For CrNiAs (P-62m), the biaxial strain in the (0001) plane is sought at which the mean nearest-neighbour distance comes to 2.366 Å, with a tolerance of 0.002 Å. Each run is a PBE calculation in the unnamed code. Calculations are available only at -3.6, -2.4, -1.2 and 0 %.

The search starts at 0 %, where the result is 2.412 Å. So far the value is too high. It is known that stretching a crystal usually moves its atoms apart. The next run accordingly used -2.4 % and obtained 2.382 Å. A straight line through the last two runs reaches the target at about -3.7 %. The nearest available setting is -3.6 %, which gives 2.365 Å. This lies within the tolerance, and the search ends after three runs.